At what biaxial strain in the (0001) plane does the volume per atom of BiTe (P-3m1) come to 34.077 Å³, within 0.040 Å³? To answer this, we ran calculations with PET-MAD-S 1.6+D3(BJ) in UPET at a sequence of settings. The set of settings we were able to run comprises -3, -2, -1 and 0 % and nothing else.

The first run, at 0 %, gave 34.801 Å³. The value obtained so far was too high, and since stretching a crystal usually gives it more volume, the search moved to −1 %, which gave 34.566 Å³. A linear estimate from the latest two points places the target at roughly −3.1 %, and the run at the nearest setting, −3 %, returned 34.062 Å³. This lies within the tolerance, so the search ended here after three runs.